### Finding the biaxial strain in the (001) plane that gives YNi2B2C (I4/mmm) the wanted density

I wanted to find the biaxial strain in the (001) plane at which YNi2B2C (I4/mmm) had a density of 5.996 g/cm³, to within 0.010 g/cm³, and ran PBE calculations in VASP 6.6.1 to find it. Only the settings -2, -1, 0, +1 and +2 % were available for runs, so I could not check anything in between.

My first run was at 0 %. It gave 6.094 g/cm³. The result so far was too high, and stretching a crystal usually lowers its density. That pointed to +2 % as the next setting, which gave 5.992 g/cm³. The result was within the tolerance, which ended the search after two runs. Interpolating between the runs, exactly 5.996 g/cm³ would have been reached at about +1.92 %.